We search 14 point defects in crystals that contain nickel for one with a change in volume per atom of 3.0 %, within 0.2 %, and calculate each candidate in turn with PBE in SIESTA.

Earlier calculations give the distance to the site's neighbours for every candidate, as the following table shows.

```
candidate,crystal structure,defect,mean distance to neighbours (Å)
Ni3Sn2S2,R-3m,25% P,2.2068
CoNi2Si6,P-3m1,12.5% Cu,2.4159
FeNi3,Cmmm,16.7% Cu,2.5160
MnNi2Sb,Heusler,25% Li,2.6811
Ni3Cu3Sn2,P-6m2,11.1% Ag,2.7557
Al3Ni2,R-3m,25% Cu,2.6694
Ni7Pt,C2/m,14.3% Pd,2.5950
Al2NiCu,P4/mmm,25% Pt,2.5993
MgNi2O4,I4_1/a,12.5% Mn,1.9235
NiSi2,fluorite,"Al-doped, cell of 24 atoms",2.4052
NiPt4Si5,P3m1,20% Al,2.5414
Al4Ni3Pt,P4/mmm,8.33% Ag,2.5947
CoNiPd2,P4/mmm,25% Cu,2.6840
Al4NiCu3,P4/mmm,25% In,2.9289
```

Among point defects in crystals that contain nickel, a larger distance to the site's neighbours mostly goes with a larger change in volume per atom, according to earlier results. This guides which candidate we try.

We start with CoNi2Si6 with 12.5% Cu, which gives 1.1 %. Since the value is too low, we try Al2NiCu with 25% Pt, which has a larger distance to the site's neighbours (2.5993 Å). It gives 3.0 %. That makes this crystal the one we want, and we stop here.